The task is to identify which of 12 crystals that contain tin reaches a volume per atom of 26.78 Å³ within 0.50 Å³. Calculations with LDA in SIESTA treat one candidate at a time.

Each candidate's mean atomic mass is known in advance and appears in the following table.

\begin{tabular}{lr}
\hline
candidate & mean atomic mass (u) \\
\hline
CuSn7O8 (I4mm) & 63.91 \\
GeSnTeSe (R3m) & 99.48 \\
CoSnSb2 (R3m) & 105.29 \\
GeSnSeS3 (P3m1) & 61.08 \\
MoSn2Se6 (R-3) & 89.69 \\
Ge4SnTe4Se (Cm) & 99.86 \\
Ba2TiSnO6 (Amm2) & 53.72 \\
LiMgPtSn (F-43m) & 86.26 \\
BaSnO3 (cubic perovskite) & 60.81 \\
Si5Ge4Sn (R3m) & 54.97 \\
ScTaSn2O6 (Pmm2) & 55.93 \\
GeSnSe4 (P2/m) & 84.54 \\
\hline
\end{tabular}

Within crystals that contain tin, earlier results link a higher mean atomic mass to a larger volume per atom in most cases. The candidates are chosen accordingly. For BaSnO3, the first candidate, the calculation gives 13.90 Å³. This result is too low, so the next candidate has a higher mean atomic mass: CoSnSb2, with 105.29 u. It gives 27.04 Å³. The crystal therefore meets the requirement, and no further candidate is examined.